Here we go through 14 indium vacancies, calculating the defect formation energy of one at a time with r2SCAN in VASP, until one reaches 4.18 eV within 0.30 eV. The table below lists the outward shift of the neighbours of each candidate, taken from earlier calculations.

\begin{tabular}{lrrr}
\hline
candidate & crystal structure & defect & mean outward shift of neighbours (Å) \\
\hline
Sc2AlIn2N5 & C2/m & In vacancy, cell of 29 atoms & 0.10 \\
AlIn2As3 & I-4m2 & In vacancy, cell of 29 atoms & -0.28 \\
YScInN3 & P3m1 & In vacancy, cell of 23 atoms & 0.12 \\
YSc2InN4 & R-3m & In vacancy, cell of 31 atoms & 0.11 \\
LuInAu2 & Heusler & In vacancy, cell of 31 atoms & -0.15 \\
Zn2In2S5 & – & In vacancy (4-fold site), sheet, cell of 35 atoms & -0.22 \\
AlInO3 & R3c & In vacancy, cell of 39 atoms & 0.13 \\
ScAl2InN4 & P3m1 & In vacancy, cell of 31 atoms & 0.09 \\
Mg3In2SiO8 & Cm & In vacancy (site 1 of 2), cell of 27 atoms & 0.16 \\
AlGa3In4N8 & P3m1 & In vacancy (site 2 of 4), cell of 47 atoms & 0.10 \\
AlIn7Sb2As6 & Pm & In vacancy (site 1 of 7), cell of 31 atoms & -0.25 \\
AlInSbP & R3m & In vacancy, cell of 27 atoms & -0.08 \\
ScZnInO4 & R3m & In vacancy, cell of 27 atoms & 0.28 \\
YInO3 & R32 & In vacancy, cell of 29 atoms & 0.32 \\
\hline
\end{tabular}

Earlier results for indium vacancies show that those with a larger outward shift of the neighbours mostly have a higher defect formation energy. This guides the choice of candidates. First we calculate the In vacancy in LuInAu2 and obtain 1.61 eV. Since the value is too low, we move to the In vacancy in ScAl2InN4, which has a larger outward shift of the neighbours (0.09 Å). The result is 5.81 eV. Since the value is too high, we move to the In vacancy in AlInSbP, which has a smaller outward shift of the neighbours (-0.08 Å). The result is 4.13 eV. The search ends here, since this crystal is the one sought.